Goal: find the pressure at which the mean nearest-neighbour distance of Zr3WMo2N6 (P3m1) is 2.197 Å, give or take 0.002 Å. The calculations are done with PET-MAD-S 1.6 in UPET 0.3.1. The available settings are 0, 5, 10, 15 and 20 GPa, and no others can be run.

At 0 GPa, the first calculation gives 2.232 Å. Running 5 GPa next gives 2.220 Å. The choice of side comes from the fact that pressure usually brings the atoms closer together, and the value before it was too high. Drawing a straight line through the last two results puts the target near 14.6 GPa. We run the closest setting, 15 GPa, and get 2.197 Å. That lands within the tolerance, so we are done after three runs.